The task: find, among 11 crystals of two elements, a crystal whose mean nearest-neighbour distance is 2.8668 Å, within 0.0300 Å. Each candidate gets its own rev-vdW-DF2 calculation in VASP. For each candidate, the table gives the known mean atomic mass.

```
candidate  structure  mean atomic mass (u)
CoBr3       P6_3/mcm                  74.7
CuCl2           C2/m                  44.8
Ga4N           P-43m                  58.6
WS2         P6_3/mmc                  82.7
Al3Mo         I4/mmm                  44.2
Nb3Au           Cmmm                 118.9
ReTe2       P6_3/mmc                 147.1
FeI2       CdI2 type                 103.2
GeH2        P4_32_12                  24.9
CdTe       rock salt                 120.0
PdSn2         I4/mmm                 114.6
```

For crystals of two elements, earlier results link a higher mean atomic mass to a larger mean nearest-neighbour distance in most cases. We let this steer the search.

First we calculate FeI2, which gives a mean nearest-neighbour distance of 2.8031 Å. Since the value lies below the target, we move to a higher mean atomic mass and take PdSn2, at 114.6 u. It yields 2.8851 Å. With this crystal the search is complete after two runs, since it is the one we are looking for.